At which biaxial strain in the (0001) plane does the volume per atom of NiRu (R-3m) reach 12.638 Å³, give or take 0.020 Å³? Calculations with PBE in VASP can answer that. The possible settings are -0.75, 0, +0.75 and +1.5 %. Runs at other values are not an option.

The search opens at 0 %, with a result of 12.497 Å³. Physics gives a clear hint here, since stretching a crystal usually gives it more volume. As the value so far is too low, the next step is +1.5 %, which yields 12.762 Å³.

A straight line through the last two runs reaches the target at about +0.80 %. The nearest available setting is +0.75 %, which gives 12.629 Å³. At +0.75 % the value is 12.629 Å³, close enough to 12.638 Å³. The search took three runs.